At what strain along [0001] under uniaxial stress is the minimum direct gap of Ba2TaBiO6 (R-3) 4.324 eV, to within 0.007 eV? We find out with PBE0@PBE calculations in GPAW. A prior relaxation with PBEsol supplies the structures used here. Runs are possible only at -1, 0, +1 and +2 %.

A run at +1 % opens the search with 4.435 eV.

The value lies above the target, and a single point gives no direction. We therefore try +2 % and get 4.471 eV.

The change goes the wrong way. On the other side, at 0 %, the value is 4.385 eV.

By a straight line through the two latest runs, the target falls at about −1.4 %. The closest setting, −1 %, yields 4.324 eV.

This lies within the tolerance, so the search ends after four runs.